This part of the report searches for the biaxial strain in its plane that gives Sb2Te2O (single layer) a minimum direct gap of 1.12 eV, within 0.01 eV, based on calculations with PBE in GPAW. Only the settings -1.5, -0.75, 0, +0.75 and +1.5 % were available for the runs.

The search begins at 0 %, where the result is 1.00 eV.

Because the value is too low and the direction is not yet known, the next run was made at +1.5 %, and it gives 1.12 eV.

That is within the tolerance, so this run concluded the search.